## Selection among crystals of space group I-42d that contain selenium by lattice parameter c

The aim is to find, among 14 crystals of space group I-42d that contain selenium, a crystal whose lattice parameter c equals 12.2580 Å to within 0.1000 Å. Candidates are evaluated successively by r2SCAN calculations with VASP 6.6.1.

Known values of mean atomic mass for the candidates are given below.

```
candidate  mean atomic mass (u)
AlAgSe2                      73
Cd2SeS                       84
Hg2TeSe                     152
TlCuSe2                     106
LiGaSe2                      59
AlCuSe2                      62
Be2TeSe                      56
Be2SeS                       32
ZnBeSe2                      58
LiInSe2                      70
KGaSe2                       67
TlAgSe2                     118
LiAlSe2                      48
Cd2TeSe                     108
```

As earlier results for crystals of space group I-42d that contain selenium show, candidates whose mean atomic mass is higher usually have a lattice parameter c that is larger as well. The search is steered by this trend. The initial candidate, Be2SeS, returns a lattice parameter c of 10.0324 Å. This result is too low, so a crystal with a higher mean atomic mass is chosen next: TlCuSe2, with a mean atomic mass of 106 u. It gives 11.8532 Å. A linear estimate places the target at a mean atomic mass of about 122 u. Among the candidates still available, TlAgSe2 (118 u) lies nearest and returns 12.2759 Å. With this result, the desired crystal has been found after three runs in total.